### Searching among crystals that contain oxygen for a prescribed volume per atom

Calculations with PET-MAD-S 1.6 in UPET 0.3.1 are performed on one candidate at a time to find which of 9 crystals that contain oxygen has a volume per atom of 11.3 Å³, within 0.1 Å³. Known values of the mean atomic mass for the candidates are collected in the following table.

| candidate | structure | mean atomic mass (u) |
|---|---|---|
| GeSnO4 | I4_1md | 43 |
| GaInO3 | R3 | 47 |
| Nb3WO8 | Cmmm | 49 |
| Na2NiO2 | Immm | 27 |
| GeSn3O8 | Cmmm | 46 |
| Ba2ZrTiO6 | P4mm | 51 |
| W3MoO12 | Amm2 | 52 |
| BaSrPb2O6 | Imm2 | 74 |
| MgZn2WO6 | I4/m | 43 |

For crystals that contain oxygen, it is known from earlier results that the volume per atom is mostly larger where the mean atomic mass is higher. This relation served as a guide in the search. The first crystal examined is GaInO3, and its volume per atom is 11.5 Å³. The value is too high, and GeSn3O8, having a lower mean atomic mass of 46 u, is therefore examined. It gives 11.4 Å³. This crystal meets the target within the tolerance and is thus the one being looked for.